## Effect of strain along [11-20] under uniaxial stress on the density of W2SeS3 (P3m1)

The search determines the strain along [11-20] under uniaxial stress at which the density of W2SeS3 (P3m1) reaches 8.354 g/cm³ to within 0.010 g/cm³, using LDA calculations in the unnamed plane-wave code. Values exist only at 0, +1, +2 and +3 %, with no intermediate settings.

Run one, at 0 %, gives 8.476 g/cm³. The value so far is too high. Since stretching a crystal usually lowers its density, the next run uses +1 %, which gives 8.423 g/cm³. A straight line through the last two runs reaches the target at about +2.3 %, and the nearest available setting, +2 %, gives 8.374 g/cm³. The last step went the right way but not far enough, so +3 % is next, giving 8.326 g/cm³. No available setting reaches the target of 8.354 g/cm³. The neighbouring settings +2 % and +3 % give results on either side of it, but neither lies within the tolerance. The closest is +2 %, with 8.374 g/cm³, and a straight line between the two results reaches the target at about +2.4 %.

The runs described above are listed below in the order performed.

```
strain (%)	density (g/cm³)
0	8.476
1	8.423
2	8.374
3	8.326
```